The question is at which biaxial strain in the (110) plane the mean nearest-neighbour distance of In2AsP (P-4m2) reaches 2.584 Å, within 0.001 Å. Calculations with PET-MAD-S 1.6+D3(BJ) in UPET 0.3.1 answer it. Only the settings -0.8, 0, +0.8 and +1.6 % are available for runs.

Run 1: 0 %. Result: 2.573 Å.

The current value is too low. It is known that stretching a crystal usually moves its atoms apart. The next setting is chosen on that basis. The run uses +1.6 %. It gives 2.584 Å.

The tolerance is met. The search concludes with two runs in total.